We wish to determine the share of S replaced by Te for which Li2S (antifluorite) has a lattice parameter a of 5.920 Å, allowing a tolerance of 0.040 Å. Each trial is a calculation with PET-OMat-S, carried out in UPET. The search is restricted to the settings at which runs can be performed, namely 0, 25, 75 and 100 %.

We begin at 100 %, which yields 6.511 Å. The first run was made at the extreme setting, and the value obtained is too high. Only settings on one side remain, so 25 % is taken next. It gives 5.915 Å.

This agrees with the target within the tolerance, and the search concludes. An interpolation between the runs places the exact value 5.920 Å at roughly 25.6 %.